Problem: from 10 crystals of space group Pnma, find a crystal with a density of states near the Fermi level of 0.26 states/eV per atom (tolerance 0.02 states/eV per atom). The density of states near the Fermi level is computed with PBE in Quantum ESPRESSO 7.5 for one candidate at a time. All calculations used structures previously relaxed with PBEsol.

The mean atomic mass of each candidate is already known and listed below.

| candidate | mean atomic mass (u) |
|---|---|
| PdGe | 89.5 |
| PtGe | 133.9 |
| TiB | 29.3 |
| TiSi | 38.0 |
| NiGe | 65.7 |
| MnP | 43.0 |
| FeB | 33.3 |
| ZrSi | 59.7 |
| CoP | 45.0 |
| CrB | 31.4 |

For crystals of space group Pnma, earlier results suggest that a higher mean atomic mass usually comes with a lower density of states near the Fermi level, so the choice follows that trend.

The search begins with CrB, and the result is 0.82 states/eV per atom. The last value is too high. Choosing a higher mean atomic mass leads to PdGe, with a mean atomic mass of 89.5 u, which gives 0.29 states/eV per atom. The value is too high. Moving to a higher mean atomic mass, we calculate PtGe, whose mean atomic mass is 133.9 u, and obtain 0.25 states/eV per atom. This crystal is the one sought, and the search ends.